The aim of this search is to identify, among 10 crystals of space group R-3, one whose band gap equals 3.7 eV to within 0.1 eV. Each candidate was calculated individually with GPAW at the PBE level. Prior to these calculations, the geometries were optimised with PBEsol.

Known values of mean atomic mass for the candidates are collected in the table below.

```json
[
  {"candidate": "ScGa3O6", "mean atomic mass (u)": 35},
  {"candidate": "Li8PbO6", "mean atomic mass (u)": 24},
  {"candidate": "Li8HfO6", "mean atomic mass (u)": 22},
  {"candidate": "TiZnCl6", "mean atomic mass (u)": 41},
  {"candidate": "AlGaO3", "mean atomic mass (u)": 29},
  {"candidate": "NiMo6Te8", "mean atomic mass (u)": 110},
  {"candidate": "K6InAuS4", "mean atomic mass (u)": 56},
  {"candidate": "HfWH2O6", "mean atomic mass (u)": 46},
  {"candidate": "ZnSiO3", "mean atomic mass (u)": 28},
  {"candidate": "TiSn3O8", "mean atomic mass (u)": 44}
]
```

Among crystals of space group R-3, a higher mean atomic mass has in earlier results mostly gone with a smaller band gap. The selection of candidates was guided accordingly.

We began with HfWH2O6, obtaining a band gap of 2.1 eV. The value lies below the target. The next candidate, Li8HfO6, has a lower mean atomic mass of 22 u and yields 5.5 eV. A linear estimate from the two most recent results places the target near a mean atomic mass of 35 u. The nearest remaining candidate is ScGa3O6, with 35 u, which yields 3.4 eV. A straight line through the last two results puts the target at a mean atomic mass of about 33 u. Of the remaining candidates, AlGaO3 comes closest (29 u), and it gives 4.1 eV. The search ended without success. Judging from the values already computed and from the rule by which candidates were chosen, a suitable crystal would have its mean atomic mass in the range 29 u to 35 u. No remaining candidate meets this condition. Of those calculated, ScGa3O6 came closest, at 3.4 eV.